Search among crystals that contain bismuth for a target bulk modulus

Target: a bulk modulus of 29.3 GPa (within 6.0 GPa) among 11 crystals that contain bismuth. Candidates are calculated one at a time with MACE-MPA-0 using MACE 0.3.16. The table lists the mean nearest-neighbour distance of every candidate, taken from earlier calculations.

```
candidate	structure	mean nearest-neighbour distance (Å)
Ca2Mg4Bi3As	Cm	2.90
ScAl2BiO6	P-3m1	1.95
NiReBi	half-Heusler	2.62
ScAl2BiO6	P4/mmm	2.00
InBi	wurtzite	2.94
Fe3Bi3S8	R-3m	2.41
InAgBi2	P-6m2	3.00
LaIn2BiO6	P-3m1	2.20
Si2Bi2O7	Fd-3m	1.95
Ga3InBiAs3	Amm2	2.55
Ba2RuBiO6	Fm-3m	2.23
```

Within crystals that contain bismuth, earlier data link a larger mean nearest-neighbour distance with a lower bulk modulus in most cases. This guides the choice, and the rule is not applied beyond crystals that contain bismuth.

First candidate: Ga3InBiAs3, giving 48.8 GPa.

Above target, so a larger mean nearest-neighbour distance is needed. NiReBi, at 2.62 Å, gives 123.5 GPa.

The result for NiReBi moved away from the target, against the rule of thumb, so the mean nearest-neighbour distance is not all that counts. The search continues. The next candidate, InBi, has a larger mean nearest-neighbour distance of 2.94 Å and gives 33.2 GPa.

With this result the crystal meets the target of 29.3 GPa, after three runs in all.